Candidates are 9 crystals of space group Pm. Want minimum direct gap at 0.81 eV, within 0.08 eV. LDA in SIESTA 5.4.2, one at a time. Below is the mean nearest-neighbour distance for every candidate, taken from earlier calculations.

| candidate | mean nearest-neighbour distance (Å) |
|---|---|
| MgBe3O4 | 1.66 |
| ZnCd2HgS4 | 2.41 |
| Sn4TeSeS2 | 2.71 |
| AlGa2BN4 | 1.74 |
| Sn4SeS7 | 2.59 |
| Zn5HgSe6 | 2.45 |
| In4SeS3 | 2.55 |
| ZrHfSe2S2 | 2.55 |
| HfTi2SiO8 | 1.88 |

Among crystals of space group Pm, earlier results link a larger mean nearest-neighbour distance to a smaller minimum direct gap in most cases. The choice follows this.

First calculation, AlGa2BN4: 2.62 eV. Over target, so larger mean nearest-neighbour distance next. Candidate ZnCd2HgS4, mean nearest-neighbour distance 2.41 Å. Result: 0.86 eV. This is the crystal we were looking for. The search ends.